Which strain along [0001] under uniaxial stress gives BaTiB2O6 (R-3) the wanted volume per atom

At what strain along [0001] under uniaxial stress does the volume per atom of BaTiB2O6 (R-3) reach 11.933 Å³, within 0.010 Å³? Calculations with PBEsol in VASP 6.6.1 answer the question. The calculations could be run only at 0, +1, +2 and +3 %.

A first run at 0 % returns 11.898 Å³. The result is too low. Basic physics says that stretching a crystal usually gives it more volume. This makes +2 % the sensible next setting. It returns 12.039 Å³.

Between 0 % and +2 %, the value crosses the target. The next step is +1 %, within that interval. It returns 11.970 Å³. Here the search comes up empty. The target of 11.933 Å³ falls between the results of the neighbouring settings 0 % and +1 %. Neither one is close enough. 0 % comes nearest, with 11.898 Å³. Interpolating in a straight line suggests the target would be reached at about +0.5 %.